Picking a crystal with a set band gap from crystals that contain thallium

Among 10 crystals that contain thallium, we look for one with a band gap of 4.85 eV, within 0.10 eV, calculating each candidate separately with PBE in GPAW 26.7.0.

Earlier calculations give the formation energy for every candidate, as shown in the table.

\begin{tabular}{lrr}
\hline
candidate & structure & formation energy (eV/atom) \\
\hline
RbTlSnF6 & P3m1 & -2.50 \\
KTlBr2 & P-3m1 & -1.37 \\
Ga4Tl4Te6SeS & Amm2 & -0.41 \\
Tl6SbAsO6 & Cm & -0.81 \\
NbTlC2 & P6\_3mc & 0.80 \\
Zr2Al3Tl3 & P-4m2 & -0.05 \\
Y3ZnTlAs4 & P-43m & -0.77 \\
AlIn2TlSb4 & P-4m2 & -0.07 \\
LiZn2Tl & I4/mmm & -0.02 \\
Tl2BrCl & P4mm & -0.94 \\
\hline
\end{tabular}

Among crystals that contain thallium, a higher formation energy mostly goes with a smaller band gap, according to earlier results. The search uses this to choose the next candidate. We start with Tl6SbAsO6, which gives 1.27 eV. Since the value is too low, we turn to RbTlSnF6, with a lower formation energy of -2.50 eV/atom. The result is 4.83 eV. With this result, the search has found its crystal after two runs.